The question is at what biaxial strain in the (0001) plane the minimum direct gap of LiYPCl (R3m) reaches 2.40 eV, to within 0.01 eV. It is answered by calculations with PBE+D3(BJ) in GPAW 26.7.0. Only 0, +0.75, +1.5 and +2.25 % are on offer as run settings.

The first run, at 0 %, gives 2.30 eV.

As the opening run used the end-most setting and the result was too low, the search can only go one way from here. +1.5 % gave 2.40 eV.

That is near enough to 2.40 eV. Search finished after two runs.